The aim here is to find the share of Nb replaced by Ta at which the lattice parameter c of NbP (I4_1md) equals 11.2862 Å to within 0.0010 Å. The calculations use PBEsol as implemented in VASP. Calculations are available only at 0, 25, 50, 75 and 100 %.

At 0 %, the starting point, the value is 11.2645 Å. A value that is too low at the extreme setting of the range leaves only one direction open. The search continued with 50 % and obtained 11.2860 Å. This meets the target 11.2862 Å within the tolerance, and no further run is needed.